Target: a volume per atom of 11.10 Å³ for TaNbC2 (R-3m), within 0.01 Å³, reached by adjusting the strain along [11-20] under uniaxial stress. Method: PBEsol, in VASP. We can perform runs at 0, +1, +2 and +3 %, but at no other settings.

Starting at +3 %, the result is 11.16 Å³. So far the result is too high. It is known that stretching a crystal usually gives it more volume. The search therefore continues with +1 %, and the calculation returns 11.04 Å³.

A linear estimate from the last two points puts the target near +2.0 %, so the run is made at +2 %, the closest setting available, and gives 11.10 Å³. With this the target of 11.10 Å³ is met within the tolerance, and the search is complete.